Which of 8 crystals of space group Pm that contain phosphorus has a density of 5.340 g/cm³, within 0.050 g/cm³? We calculate the density with SCAN in VASP, one candidate at a time. For every candidate, the mean atomic mass is already known. The table lists it.

| candidate | mean atomic mass (u) |
|---|---|
| AlGaIn2As2P2 | 67.3 |
| GaIn3P4 | 67.3 |
| Al4SbAs2P | 51.3 |
| AlGaIn2P4 | 56.3 |
| Al3GaP4 | 34.3 |
| Al2GaIn5Sb2P6 | 70.4 |
| Al2GaInP4 | 45.3 |
| GaIn3As3P | 83.7 |

Among crystals of space group Pm that contain phosphorus, earlier results show that the density is mostly higher when the mean atomic mass is higher. This guides our choice of candidate. Starting with Al2GaInP4, we get a density of 3.491 g/cm³. The result is below the target. Following the rule of thumb, we move to a higher mean atomic mass and choose GaIn3As3P (83.7 u), which gives 5.325 g/cm³. This is within the tolerance of the target, so this crystal is the one we were looking for.